Among 13 films with (110) faces, we look for one with an ionisation energy of 7.19 eV, within 0.20 eV, calculating each candidate separately with r2SCAN+rVV10 in the unnamed code.

For each candidate, the band gap is already available from earlier calculations.

```
candidate        crystal structure                   film  band gap (eV)
BP(110)                zinc blende                 11.3 Å           0.46
PbSe(110)                rock salt                 11.0 Å           0.23
MgSiO3(110)                   Cmcm                  5.2 Å           4.31
LaNiBi(110)           half-Heusler                  9.4 Å           0.46
MgO(110)                 rock salt                 11.9 Å           2.66
HfNiGe(110)           half-Heusler                  8.2 Å           0.17
ScN(110)               zinc blende                  8.6 Å           1.70
Cs2PtH2Br4(110)                  –  8 Å, H at the surface           2.80
Cs2SiF6(110)                 Fm-3m                  9.4 Å           7.40
YPtSb(110)            half-Heusler                  4.6 Å           0.18
LuVO4(110)                I4_1/amd                 10.0 Å           3.05
PbTe(110)                rock salt                  9.0 Å           1.13
Cs3AlF6(110)                 Fm-3m                  9.8 Å           5.71
```

Earlier results indicate that, for films with (110) faces, the ionisation energy is mostly higher where the band gap is larger. The choice of candidates follows this pattern.

First in line is PbTe(110), with a calculated value of 4.92 eV. To bring the value up, the search moves to a larger band gap. With 4.31 eV, MgSiO3(110) is chosen, and it gives 7.09 eV. The result is close enough to 7.19 eV, so this crystal is the one the search was looking for.